To find the biaxial strain in its plane giving GaTe (single layer) a minimum direct gap of 1.830 eV (tolerance 0.030 eV), a series of PBEsol calculations was carried out in CP2K 2026.2. Results can only be obtained for -1, 0, +1 and +2 %.

Starting at −1 %, the result is 1.935 eV.

A value above the target from the first run, taken at an end of the range, leaves only one direction open. Next in that direction is +1 %, with a result of 1.622 eV.

A straight line through the last two runs reaches the target at about −0.3 %. The nearest available setting is 0 %, which gives 1.838 eV.

This lies within the tolerance, so the search ends here.